Search for the thickness of a film with (110) faces that brings the minimum direct gap of Cs2SnCl6 (Fm-3m) to 2.94 eV, within 0.03 eV. The values are calculated with PBEsol in GPAW. Only the following settings are available: 3.7, 7.3, 11 and 14.6 Å.

Start at 14.6 Å. Result: 2.64 eV. A value that is too low at an end setting leaves one direction open. The search takes that direction. 7.3 Å gives 2.92 eV. This lies within the tolerance. The search ends.